The pressure is sought at which YNbO4 (P2_1) has a minimum direct gap of 2.814 eV (tolerance 0.010 eV). Runs are done with PBEsol in Quantum ESPRESSO. No settings other than 0, 1.5, 3 and 6 GPa can be run.

The initial calculation is made at 0 GPa and returns 2.899 eV.

With 1.5 GPa, the next run gives 2.818 eV. This follows from the first run, which used the outermost setting and returned a value that was too high, so only one side of the range was left to search.

This agrees with the target within tolerance, which ends the search.